Here it is shown how the strain along [010] under uniaxial stress can be found at which the volume per atom of Ba2ZrTiO6 (P4/mmm) equals 13.821 Å³ to within 0.009 Å³. Each run is a calculation with rigid-ion Morse in LAMMPS. For this question, the settings at which runs can be carried out are 0, +1, +2 and +3 %, and no others.

First, the calculation is run at +2 %, giving 13.882 Å³. A value that is too high has been obtained. As stretching a crystal usually gives it more volume, the next run is made at +1 %. This run yields 13.823 Å³. The result is close enough to the target, 13.821 Å³, and no further runs are needed. In total, two runs were made.